This search looks for the biaxial strain in the (010) plane that gives VW3 (Cmmm) a density of 16.245 g/cm³. The tolerance is 0.020 g/cm³. Each run uses r2SCAN+SOC in the unnamed plane-wave code. Only 0, +0.8, +1.6 and +2.4 % can be used. Other settings are not available for runs.

First run: at 0 %, the value is 16.375 g/cm³. So far the result is too high. Since stretching a crystal usually lowers its density, the search moves to +0.8 %. That run gives 16.241 g/cm³.

That is close enough to 16.245 g/cm³. No further runs are needed. Interpolated between the runs, the value would be exactly 16.245 g/cm³ at about +0.776 %.